### Which of the crystals that contain indium has the mean nearest-neighbour distance we want

The question is which of 16 crystals that contain indium reaches a mean nearest-neighbour distance of 2.146 Å, give or take 0.050 Å. Each candidate gets its own PBE calculation in VASP 6.6.1. We already have the mean atomic mass for every candidate, listed below.

| candidate | structure | mean atomic mass (u) |
|---|---|---|
| Y2InPdSi4 | P4/mmm | 63.9 |
| GaInO3 | R3 | 46.5 |
| In2SbAs | R-3m | 106.6 |
| Ga3In3SbAs2P3 | Pm | 76.5 |
| In3Cu5O4 | Cm | 60.5 |
| InBiN2 | R-3m | 88.0 |
| In2B2SbN3 | Amm2 | 51.9 |
| GaIn2Sb3 | P3m1 | 110.8 |
| In2Pt10CS | Pmmm | 158.9 |
| Al2InAs3 | Imm2 | 65.6 |
| Ga2InN3 | R3 | 49.4 |
| In4As3P | P3m1 | 89.4 |
| Ga3InN | Pm-3m | 67.6 |
| GaIn5N6 | Pmm2 | 60.7 |
| YInSiGeO7 | P1 | 37.9 |
| In3SbAs2 | Cm | 102.7 |

Earlier results for crystals that contain indium show that those with a higher mean atomic mass mostly have a larger mean nearest-neighbour distance. We can use that to guide the choice. Our first calculation is for In2B2SbN3, and it gives 1.752 Å. Too low. Next is InBiN2, whose mean atomic mass is higher at 88.0 u, and it gives 2.434 Å. A straight line through the last two results puts the target at a mean atomic mass of about 72.8 u. The closest remaining candidate is Ga3In3SbAs2P3, at 76.5 u, and it gives 2.505 Å. So Ga3In3SbAs2P3 took us further from the target, even though mean atomic mass said otherwise. Mean atomic mass is only a rough guide, and the search continues. Since the result is above the target, we pick In3Cu5O4 with its lower mean atomic mass of 60.5 u. That gives 1.946 Å. A linear estimate from the last two runs points to a mean atomic mass of around 66.2 u. So next is Al2InAs3, at 65.6 u, and the result is 2.507 Å. The value being too high, the search turns to GaIn5N6, which has a lower mean atomic mass (60.7 u). Its calculated value is 2.113 Å. This one meets the target of 2.146 Å within the tolerance, which makes it the crystal we were after.